Which of the 10 nitrogen-doped crystals that contain oxygen has a substitution energy of 1.761 eV? A result within 0.040 eV is accepted, and the substitution energy is obtained for each candidate separately from PBE calculations in Quantum ESPRESSO. The change in volume per atom of each candidate is known from earlier calculations and is listed in the table below.

```
candidate,crystal structure,defect,change in volume (%)
ZnO,rock salt,"N-doped, cell of 32 atoms",0.043
Cd2SnO4,Imma,"N-doped, cell of 28 atoms",0.254
Sr2CuO4,I4/mmm,"N-doped, cell of 35 atoms",1.067
HfO2,P2_1/c,"N-doped, cell of 24 atoms",0.717
Ba2LaCu3O7,Pmmm,"N-doped, cell of 26 atoms",0.043
IrO2,P4_2/mnm,"N-doped, cell of 24 atoms",-0.004
GeO2,P3_121,"N-doped, cell of 27 atoms",0.441
Ta2O5,Cmmm,"N-doped, cell of 28 atoms",0.569
Y2SiGeO7,Cm,"N-doped, cell of 33 atoms",0.625
MgZnO2,R-3m,"N-doped, cell of 28 atoms",0.406
```

The selection is guided by earlier results for nitrogen-doped crystals that contain oxygen, in which a larger change in volume per atom mostly accompanies a higher substitution energy.

The first candidate chosen is N-doped Ba2LaCu3O7. Its substitution energy is calculated as 4.220 eV.

A value above the target calls for a crystal with a smaller change in volume per atom. The choice falls on N-doped IrO2 (-0.004 %), which yields 1.748 eV.

Since the target of 1.761 eV is met within the tolerance, this crystal is taken as the answer.